The task was to set the thickness of a film with (001) faces so that NaF (rock salt) had a band gap of 5.832 eV, within 0.009 eV. Calculations with PBE in VASP answered it. We did not relax the structures here. That had been done earlier with LDA. Runs were possible only at 4.5, 6.8, 9 and 11.3 Å.

We started at 6.8 Å. The result was 5.756 eV.

This was too low. With one run only, the direction was unknown. A run at 11.3 Å gave 5.837 eV.

The target was 5.832 eV, and this result fell within the tolerance. The search ended.